At which pressure does the mean nearest-neighbour distance of NaLiNb2O6 (R3) come to 1.952 Å? The tolerance is 0.001 Å. Runs are done with PBEsol in VASP 6.6.1. The choice is limited to 0, 2, 4 and 8 GPa. Runs at other settings are not possible.

The search starts at 0 GPa, which gives 1.957 Å. Pressure usually brings the atoms closer together. The value so far is too high. So 2 GPa is tried next. It gives 1.952 Å. This is within the tolerance. The search ends here.